For 8 crystals with the zinc-blende structure, the question is which one has a band gap of 1.182 eV, give or take 0.060 eV. The band gap of each candidate is calculated in turn with PBEsol in FLEUR. These calculations start from structures that had already been relaxed with PBE.

The mean atomic mass is already known for every candidate and is listed below.

| candidate | mean atomic mass (u) |
|---|---|
| InAs | 94.9 |
| BeS | 20.5 |
| AlAs | 51.0 |
| BAs | 42.9 |
| GePb | 139.9 |
| InSb | 118.3 |
| AgBr | 93.9 |
| GaAs | 72.3 |

Earlier results for crystals with the zinc-blende structure show that those with a higher mean atomic mass mostly have a smaller band gap. This guides the choice of candidates.

A first calculation for InSb yields a band gap of 0.000 eV. The result falls short of the target. Moving to a lower mean atomic mass, the next candidate is GaAs (72.3 u), which gives 0.000 eV. Too low. The search turns to BeS, whose mean atomic mass of 20.5 u is lower, and finds 2.974 eV. The last two results, joined by a straight line, point to a mean atomic mass near 51.7 u. Next is AlAs, whose mean atomic mass of 51.0 u is the closest remaining. The result is 1.393 eV. Search result: no match. Based on the results so far and the rule that guided the search, the wanted crystal should have a mean atomic mass between 51.0 u and 72.3 u, but none of the untried candidates falls in that range. The closest value came from AlAs, at 1.393 eV.